Of 15 single layers, the aim was to identify one with an electron affinity of 5.065 eV, to within 0.060 eV. The electron affinity was obtained with MS2 in GPAW, candidate by candidate. Prior to these calculations, PBE+D3(BJ) had been used to relax the crystal structures.

The table below lists the band gap of the candidates, as obtained in earlier calculations.

| candidate | band gap (eV) |
|---|---|
| GaSBr | 1.79 |
| GaSe | 2.48 |
| GaS | 2.74 |
| PtSe2 | 1.48 |
| InSe | 1.98 |
| SnS2 | 1.97 |
| HfS2 | 1.46 |
| GeSnSe4 | 0.41 |
| CdI2 | 2.78 |
| CdCl2 | 4.47 |
| HfSe2 | 0.68 |
| MoSe2 | 1.55 |
| ZrSe2 | 0.65 |
| MoS2 | 1.77 |
| WMoS4 | 1.81 |

Among single layers, earlier results had shown that a larger band gap was mostly accompanied by a smaller electron affinity. I used this to choose the next candidate.

For the first candidate, PtSe2, the calculation gave an electron affinity of 4.321 eV. To bring the value up, the search moved to a smaller band gap: ZrSe2, with 0.65 eV, gave 5.173 eV. A straight line through the last two results gave about 0.76 eV for the band gap at the target. The candidate left closest to this was HfSe2, at 0.68 eV, and it gave 5.044 eV. The search therefore ended with this crystal, which came within the tolerance of the target.